**Searching crystals of space group R-3m that contain selenium for a wanted density**

We search 12 crystals of space group R-3m that contain selenium for a density of 8.65 g/cm³, within 0.20 g/cm³, using SevenNet-l3i5 calculations in SevenNet 0.13.0, one candidate after another.

Each candidate's mean atomic mass is given below. It does not need to be calculated:

| candidate | mean atomic mass (u) |
|---|---|
| Sn2SeO3 | 60.7 |
| Sn2Se3S | 84.4 |
| InAuSe2 | 117.4 |
| Cd2TeSe | 107.8 |
| Cd2SeS | 84.0 |
| Gd2PSe | 106.1 |
| BaNiSe2 | 88.5 |
| Cu2SeO | 55.5 |
| AlCuSe2 | 62.1 |
| KInSe2 | 78.0 |
| Pd3Bi2Se2 | 127.9 |
| Li2Pd3SeO8 | 38.6 |

Among crystals of space group R-3m that contain selenium, earlier results show that a higher mean atomic mass mostly goes with a higher density. We use this to choose the next candidate.

As a first candidate, Sn2Se3S gives 5.09 g/cm³.

Since the result is too low, we pick a crystal with a higher mean atomic mass, namely Pd3Bi2Se2 (127.9 u), and get 9.76 g/cm³.

From a linear estimate based on the last two results, the target lies near a mean atomic mass of 117.6 u. We take InAuSe2 (117.4 u) and get 8.52 g/cm³.

Here the search ends, since this is the crystal we wanted.